### Tuning TiC (rock salt) to a chosen volume per atom by varying the biaxial strain in the (001) plane

Using the unnamed code with PBEsol, we search for the biaxial strain in the (001) plane at which TiC (rock salt) has a volume per atom of 10.142 Å³, to within 0.020 Å³. Runs can be done at -1.6, -0.8, 0, +0.8 and +1.6 %, but not at any setting in between or beyond.

Our starting point is +0.8 %, which gives 10.014 Å³. Physics helps here: stretching a crystal usually gives it more volume. As the current value is too low, we move to +1.6 %. The result is 10.139 Å³. That meets the target of 10.142 Å³. The search is complete after two runs.